Among 11 films that contain barium, we look for one that reaches a minimum direct gap of 1.448 eV, within 0.100 eV, calculating each candidate with r2SCAN in the unnamed plane-wave code.

Earlier calculations give the mean nearest-neighbour distance of each candidate, as the following table lists.

| candidate | crystal structure | film | mean nearest-neighbour distance (Å) |
|---|---|---|---|
| BaAgSeF(100) | P4/nmm | 4.3 Å | 2.590 |
| ThBaTe4(110) | C2/m | 5.7 Å | 3.003 |
| BaNaP(10-10) | P-62m | 13.6 Å | 3.043 |
| Ba2Sr2P2O(100) | I4/mmm | 4.8 Å | 2.777 |
| Ba2Cu2O3(100) | C2/m | 12.9 Å | 1.980 |
| Ra4Ba6Sr5S15(100) | – | 11 Å, Ra at the surface | 3.022 |
| BaMgF4(010) | Cmc2_1 | 7.3 Å | 2.078 |
| BaMoO4(001) | I4_1/a | 6.3 Å | 1.925 |
| BaSr2CaO4(11-20) | – | 8 Å, Ca at the surface | 2.350 |
| BaSrBiCl(110) | P4/mmm | 13.2 Å | 3.275 |
| BaCaCu2O3(100) | – | 13 Å, Ca at the surface | 1.957 |

Earlier results for films that contain barium guide the search. In these crystals, the minimum direct gap is mostly smaller when the mean nearest-neighbour distance is larger.

1. Starting with BaMgF4(010), we find a minimum direct gap of 7.656 eV.
2. Since the value is too high, we choose BaNaP(10-10), with a larger mean nearest-neighbour distance of 3.043 Å. The calculation gives 0.883 eV.
3. The last two points, on a straight line, place the target near a mean nearest-neighbour distance of 2.963 Å. We choose ThBaTe4(110), whose mean nearest-neighbour distance of 3.003 Å comes closest, and obtain 1.437 eV.

That matches the target of 1.448 eV, and the search stops after three runs.